### Target net spin moment per atom among films with (100) faces

Among 12 films with (100) faces, the workflow seeks one with a net spin moment per atom within 0.070 μB of 0.715 μB, calculating the net spin moment per atom with LDA in SIESTA for one candidate at a time. Crystal structures come from a prior relaxation with PBEsol.

The density of states near the Fermi level of every candidate is known from earlier calculations and is listed below.

| candidate | crystal structure | film | DOS within 0.2 eV of the Fermi level (states/eV per atom) |
|---|---|---|---|
| Fe2Ni3(100) | C2/m | 7.1 Å | 1.079 |
| ScVSn2(100) | Pmn2_1 | 4.2 Å | 1.015 |
| YMnAl(100) | P4/nmm | 8.4 Å | 0.922 |
| Co2Ru(100) | – | 9 Å, Co at the surface | 1.356 |
| Mn2Sb(100) | P4/nmm | 3.9 Å | 0.966 |
| V2AlGa4(100) | – | 9 Å, Al at the surface | 0.590 |
| Fe3Ni2Pt(100) | Cmmm | 3.6 Å | 0.960 |
| Ba2CoAg2Se2O2(100) | I4/mmm | 4.0 Å | 0.539 |
| V2Ga4Pb(100) | – | 9 Å, Pb at the surface | 0.536 |
| Ni5Pd2(100) | C2/m | 4.0 Å | 2.163 |
| V2Ga4In(100) | – | 9 Å, In at the surface | 0.674 |
| CoRh(100) | C2/m | 16.6 Å | 1.515 |

Earlier results for films with (100) faces indicate that those with a higher density of states near the Fermi level mostly have a larger net spin moment per atom, and the search uses this.

First, CoRh(100) is calculated. Its net spin moment per atom is 1.036 μB. The result lies above the target, so the search moves to a lower density of states near the Fermi level. Co2Ru(100), at 1.356 states/eV per atom, gives 0.863 μB. A straight line through the last two results puts the target at a density of states near the Fermi level of about 1.220 states/eV per atom. Of the remaining candidates, Fe2Ni3(100) comes nearest (1.079 states/eV per atom) and gives 1.509 μB. The step to Fe2Ni3(100) led away from the target, which shows that density of states near the Fermi level is only a rough guide. The search proceeds. Since the value is too high, the next candidate is V2Ga4Pb(100), whose density of states near the Fermi level is lower (0.536 states/eV per atom). Result: 0.000 μB. Linear estimate: density of states near the Fermi level of about 0.793 states/eV per atom. Nearest remaining candidate: V2Ga4In(100) (0.674 states/eV per atom), giving 0.139 μB. This is too low, so the next candidate has a higher density of states near the Fermi level: ScVSn2(100), with 1.015 states/eV per atom. It gives 0.670 μB. This is the crystal being looked for. The search ends after six runs.